A worked example: biaxial strain in the (0001) plane and the maximum atomic spin moment of VPt4Ge (P-6m2)

For VPt4Ge (P-6m2), we look for the biaxial strain in the (0001) plane that gives a maximum atomic spin moment of 0.96 μB (within 0.01 μB). Calculations with PBEsol in Quantum ESPRESSO will tell us. Keep in mind that we cannot pick any setting we like. Runs exist for -2.4, -1.2, 0, +1.2 and +2.4 % and nothing else.

We start at -2.4 %. The result is 0.91 μB. The first run sat at the edge of the available settings. Its result was too low, so every remaining candidate lies on one side. We try 0 % and get 1.01 μB. A linear estimate gives about -1.2 %. We pick -1.2 %, the closest available setting. The run gives 0.96 μB. That meets the tolerance. No further runs are needed.

The runs above are summarised below. Read the table from top to bottom to follow the order of work.

```
strain (%)  max. spin moment of an atom (μB)
-2.4                                    0.91
0                                       1.01
-1.2                                    0.96
```